**Adjusting share of Si replaced by Ge to reach a target lattice parameter c for ZrSi2 (Cmcm)**

To identify the share of Si replaced by Ge giving a lattice parameter c of 3.6707 Å (tolerance 0.0010 Å) for ZrSi2 (Cmcm), we performed r2SCAN calculations in the unnamed plane-wave code at several settings. Runs are available at 0, 5, 12.5 and 25 % and at no other settings.

The initial setting of 12.5 % results in 3.6796 Å. The value exceeds the target. To establish the direction of change, we ran a second calculation at 25 %, which yields 3.6938 Å. The last two values, joined by a straight line, point to about 4.7 %. Since 5 % is the closest available setting, it was used next and gives 3.6705 Å. With the target of 3.6707 Å now matched within the tolerance, the search ends after three runs.